This section searches 12 crystals that contain zirconium for a minimum direct gap of 2.46 eV ± 0.10 eV. Calculations use TASK in GPAW, one candidate at a time. The calculations use structures previously relaxed with PBE. Known values of mean atomic mass for all candidates:

| candidate | structure | mean atomic mass (u) |
|---|---|---|
| PbZrO3 | cubic perovskite | 69 |
| ZrSnO4 | Cmmm | 46 |
| ZrCoSb | half-Heusler | 91 |
| ZrCoBi | half-Heusler | 120 |
| Zr3Sn3N8 | R3 | 53 |
| Zr2HfTiO8 | I-42m | 45 |
| ZrCoAs | half-Heusler | 75 |
| ZrO2 | Pbcn | 41 |
| ZrTiPb2O6 | R3m | 65 |
| Li2ZrWO6 | R3 | 38 |
| CaZrHfPbO6 | F-43m | 61 |
| Zr2SiGeO8 | Cmm2 | 34 |

In earlier results for crystals that contain zirconium, mean atomic mass and minimum direct gap mostly move in opposite directions: a higher mean atomic mass means a smaller minimum direct gap. This informs which candidate is tried.

The first candidate is ZrO2. Its minimum direct gap is 5.48 eV. Since the value is above the target, ZrCoSb is chosen for its higher mean atomic mass (91 u). Result: 2.09 eV. Too low. Next candidate with a lower mean atomic mass: PbZrO3 (69 u), result 3.82 eV. The result exceeds the target. The next choice, ZrCoAs, has a higher mean atomic mass of 75 u and gives 2.29 eV. Status: no match. Expected mean atomic mass range, from the results so far and the search rule: 69 u to 75 u. Untried candidates in that range: none. Closest result: ZrCoAs, with 2.29 eV.